## Which pressure brings ZnCuH3 (cubic perovskite) to the wanted lattice parameter a

I searched for the pressure at which the lattice parameter a of ZnCuH3 (cubic perovskite) is 3.48 Å, give or take 0.01 Å, using PBE in SIESTA 5.4.2. Only 0, 3, 6 and 12 GPa are available as settings for these runs.

The first run, at 6 GPa, gave 3.44 Å. With the current value too low, and given that pressure usually shortens the lattice parameters, the sensible next step was 0 GPa. It produced 3.52 Å. The last two runs, joined by a straight line, point to roughly 3.0 GPa. I used 3 GPa, the closest available, and it gave 3.48 Å. This lands close enough to the target of 3.48 Å, and the search ended after three runs.

For reference, here are all of these runs in a table, in the order they were done.

| pressure (GPa) | a (Å) |
|---|---|
| 6 | 3.44 |
| 0 | 3.52 |
| 3 | 3.48 |